**Finding the right biaxial strain in the (0001) plane for the strain normal to the plane of BN (P6_3/mmc)**

The strain normal to the plane of BN (P6_3/mmc) should come to 0.221 %, within 0.020 %. The question is which biaxial strain in the (0001) plane achieves this, and LDA calculations in CP2K settle it. The calculations could be run only at -1.5, -0.75, +0.75 and +1.5 %.

We start at +0.75 %. The result is 0.118 %. The value is too low. One run cannot tell us the direction, so we try -1.5 % next. The result is -0.262 %. By a linear estimate, the target lies near +1.36 %. The next run uses the closest setting, +1.5 %. It returns 0.226 %. That counts as a match for 0.221 %. The search stops after three runs.